The target was a minimum direct gap of 4.36 eV, within 0.10 eV, and the candidates were 8 crystals that contain silicon. I calculated them one at a time with LDA (VWN) in FLEUR. The geometries came from an earlier relaxation with PBEsol.

Here is the mean atomic mass for each candidate, which was known beforehand.

```
candidate         mean atomic mass (u)
Zr3Si3N8 (R-3m)                   33.6
SiSn3O8 (C2/m)                    42.7
Si5Ge (P3m1)                      35.5
Si5Ge3 (P-43m)                    44.8
YScSi2O7 (C2)                     27.5
TiSiO4 (Cmmm)                     23.3
Si2GeSnO8 (Cmm2)                  31.3
Si3N4 (P6_3/m)                    20.0
```

I relied on a trend seen in earlier results for crystals that contain silicon: a higher mean atomic mass mostly came with a smaller minimum direct gap.

1. I started with Si5Ge3, which gave 0.40 eV.
2. Since the value was too low, I went for TiSiO4, with a lower mean atomic mass of 23.3 u. It came out at 1.02 eV.
3. That was too low, so I took a crystal with a lower mean atomic mass next: Si3N4, with a mean atomic mass of 20.0 u. It gave 4.35 eV.

That matched the target of 4.36 eV within the tolerance, which made this crystal the answer.